At which shear strain between [001] and [110] does the band gap of CdTe (zinc blende) come to 0.606 eV, within 0.006 eV? This is answered with calculations in ABINIT, using PBEsol. Runs can be carried out at 0, +1.5, +3 and +4.5 % and at no other settings.

The search starts at 0 %. The result is 0.642 eV. With the starting setting at the edge of what is available and its result above the target, the search can only proceed in one direction. It moves to +1.5 %, where the calculation returns 0.603 eV. This value is close enough to 0.606 eV. The search ends after two runs.